Reaching a chosen density in CaMgO2 (R-3m) by adjusting biaxial strain in the (11-20) plane

For CaMgO2 (R-3m), we search for the biaxial strain in the (11-20) plane that yields a density of 3.486 g/cm³, allowing a deviation of 0.007 g/cm³. Each trial is a calculation with rigid-ion Morse in LAMMPS. A run is possible at each of -2, -1, 0, +1 and +2 %, and these are the only settings we can use.

Starting at 0 %, we obtain 3.466 g/cm³. The result up to this point is too low. It is known that stretching a crystal usually lowers its density, so the setting has to be shifted accordingly, and with −1 % the calculation gives 3.502 g/cm³. Between the neighbouring settings −1 % and 0 % the result passes the target of 3.486 g/cm³, but neither of them lands within the tolerance. The search therefore stops here, with −1 % as the closest setting at 3.502 g/cm³. Drawing a straight line between the two results, one would expect to hit the target at about −0.6 %.